### Tuning the density of TiCo3Rh3Mo (P4mm) by biaxial strain in the (001) plane

The aim is to find the biaxial strain in the (001) plane at which the density of TiCo3Rh3Mo (P4mm) reaches 10.013 g/cm³, within 0.010 g/cm³. This is determined by calculations with PET-OMat-S in UPET. Results may be obtained at -0.8, 0, +0.8 and +1.6 %, but not at intermediate or other settings.

The initial run is made at 0 % and gives 10.102 g/cm³. At this stage the result was too high. It is known that stretching a crystal usually lowers its density. Accordingly, the search moved to +0.8 %, where the calculated value was 10.018 g/cm³. This satisfies the tolerance. In total the search comprised two runs.